Task: among 14 crystals that contain tantalum, find one with a maximum zone-centre phonon frequency without LO shift of 779.53 cm⁻¹, within 20.00 cm⁻¹. Each candidate is calculated in turn with MACE-MPA-0 in MACE 0.3.16.

For every candidate, the mean atomic mass is already available:

<table>
<tr><th>candidate</th><th>structure</th><th>mean atomic mass (u)</th></tr>
<tr><td>Ta2CoMo</td><td>Heusler</td><td>129</td></tr>
<tr><td>Ta3Ni</td><td>Cu3Au type</td><td>150</td></tr>
<tr><td>TaNbCo4</td><td>R-3m</td><td>85</td></tr>
<tr><td>TaSeO</td><td>Cmmm</td><td>92</td></tr>
<tr><td>TaNbSi</td><td>Ima2</td><td>101</td></tr>
<tr><td>Ta3Nb2N5</td><td>Cm</td><td>80</td></tr>
<tr><td>Ta6C5</td><td>C2/m</td><td>104</td></tr>
<tr><td>ScTaGa2Ag2</td><td>Pmc2_1</td><td>97</td></tr>
<tr><td>TaNbVC3</td><td>I4mm</td><td>60</td></tr>
<tr><td>TaSi7C8</td><td>R3m</td><td>30</td></tr>
<tr><td>ScTaPb2O6</td><td>Pmm2</td><td>74</td></tr>
<tr><td>Sr2LaTaO6</td><td>P4/mmm</td><td>59</td></tr>
<tr><td>HfTa2V2C5</td><td>Imm2</td><td>70</td></tr>
<tr><td>TaNbB2</td><td>R-3m</td><td>74</td></tr>
</table>

Among crystals that contain tantalum, earlier results link mean atomic mass and maximum zone-centre phonon frequency without LO shift. A higher mean atomic mass mostly means a lower maximum zone-centre phonon frequency without LO shift. We pick candidates on that basis.

First candidate: Ta3Nb2N5. Result: 556.86 cm⁻¹. The result is below the target. We pick a crystal with a lower mean atomic mass. This is Sr2LaTaO6, at 59 u. It gives 792.77 cm⁻¹. This is the crystal we were looking for.